We look for the strain along [100] under uniaxial stress at which Be2SeS (I-42d) has a minimum direct gap of 3.963 eV, within 0.004 eV. The runs use RS-DDH in VASP 6.6.1. The crystal structures had been relaxed with r2SCAN beforehand. Only the following settings are available for calculation: -0.8, 0, +0.8 and +1.6 %.

First run: 0 %, result 3.941 eV. The value is too low, and the direction is not yet known. A second run at +0.8 % gives 3.906 eV. A straight line through the last two runs reaches the target at about −0.50 %. The nearest available setting is −0.8 %, which gives 3.961 eV. The tolerance is met, so no further run is needed.